# Which pressure brings the lattice parameter c of HfTaNb2N4 (P2/m) to its target value

Using PBEsol in SIESTA 5.4.2, we searched for the pressure that brings the lattice parameter c of HfTaNb2N4 (P2/m) to 5.407 Å, with a tolerance of 0.003 Å. Only the settings 0, 2.5, 5 and 10 GPa were available for runs, and no values between them have been computed.

The first run, at 10 GPa, gave 5.356 Å. Since pressure usually shortens the lattice parameters, and the value found so far was too low, the search shifted to 2.5 GPa, where the result was 5.393 Å. The last two runs, joined by a straight line, point to about -0.3 GPa. At 0 GPa, the nearest setting we could use, the calculation gave 5.408 Å. That is close enough to the target of 5.407 Å, and no further runs were needed.